The task is to find the biaxial strain in the (0001) plane at which the maximum atomic spin moment of MnCoNi (P3m1) reaches 0.342 μB, within 0.030 μB. This is answered by calculations with PBEsol in VASP 6.6.1. Only the settings -3, -1.5, 0, +1.5 and +3 % are available for the runs.

The initial calculation at 0 % yields 0.759 μB.

The value is too high, but the direction in which to move is not yet known. A second run is therefore made at +1.5 %, giving 0.881 μB.

The change was in the wrong direction. A run on the other side, at −1.5 %, yields 0.354 μB.

The result agrees with the target of 0.342 μB within the tolerance, so the search is complete after three runs.